We determine, through calculations with LDA in CP2K, the pressure at which the lattice parameter b of Co4NiSi10 (Immm) equals 5.21 Å within 0.01 Å. Runs were possible at 0, 2, 4 and 8 GPa and at no other settings, which limits the question to these points.

Starting at 4 GPa, the calculation returns 5.24 Å. The value so far was too high. Because pressure usually shortens the lattice parameters, the next run used 8 GPa, which gave 5.21 Å. This meets the target of 5.21 Å within the tolerance, and the search stops.